Here we search for one setting. What strain along [1-100] under uniaxial stress brings the uniaxial stress of Zn3CdS4 (P3m1) to −2.0 GPa? We accept any result within 0.2 GPa. The runs use the unnamed code with PBEsol. Runs are possible at -2.4, -1.2, +1.2 and +2.4 %, and at no other setting.

The first run is at +1.2 %. It gives 0.9 GPa.

Physics tells us that more stretching needs more tensile stress. The value is too high, so we step to −2.4 %. The result is −1.9 GPa. The result lies within the tolerance. The search is over after two runs.